## Selection by formation energy among crystals that contain tin

This section searches 10 crystals that contain tin for one whose formation energy is -0.63 eV/atom, within 0.05 eV/atom. Each candidate is calculated separately with PET-MAD-S 1.6 in UPET. Earlier calculations give the following values of mean nearest-neighbour distance for the candidates.

<table>
<tr><th>candidate</th><th>structure</th><th>mean nearest-neighbour distance (Å)</th></tr>
<tr><td>MgSnSe2</td><td>P-6m2</td><td>2.7892</td></tr>
<tr><td>SiSn</td><td>I-4m2</td><td>2.7790</td></tr>
<tr><td>PdSnBr6</td><td>R-3</td><td>2.6075</td></tr>
<tr><td>SnPbSeS</td><td>P3m1</td><td>2.8430</td></tr>
<tr><td>Si5Ge3Sn2</td><td>Imm2</td><td>2.4445</td></tr>
<tr><td>Sn2C3</td><td>R3m</td><td>1.9379</td></tr>
<tr><td>Cu3AuSn4</td><td>P-3m1</td><td>2.6191</td></tr>
<tr><td>SnPb2S3</td><td>Immm</td><td>2.9462</td></tr>
<tr><td>Cs2SnPbBr2Cl4</td><td>I4/mmm</td><td>3.0553</td></tr>
<tr><td>Si2Ge3Sn3</td><td>P3m1</td><td>2.5373</td></tr>
</table>

In selecting candidates, use was made of the observation that crystals that contain tin with a larger mean nearest-neighbour distance mostly have a lower formation energy, according to earlier results. For the first candidate, Si5Ge3Sn2, the formation energy comes out as 0.09 eV/atom. This result is too high, so a crystal with a larger mean nearest-neighbour distance is taken next: SiSn, with 2.7790 Å. It gives 0.48 eV/atom. The result for SiSn moved away from the target, contrary to the rule of thumb, so the mean nearest-neighbour distance does not alone determine the outcome. The search continues. To lower the result, a candidate with a larger mean nearest-neighbour distance is selected: Cs2SnPbBr2Cl4 (3.0553 Å), giving -1.66 eV/atom. From the last two results, a linear estimate gives a mean nearest-neighbour distance of roughly 2.9223 Å. The nearest remaining candidate, SnPb2S3, has 2.9462 Å and gives -0.61 eV/atom. As the result lies within the tolerance, the search ended with this crystal.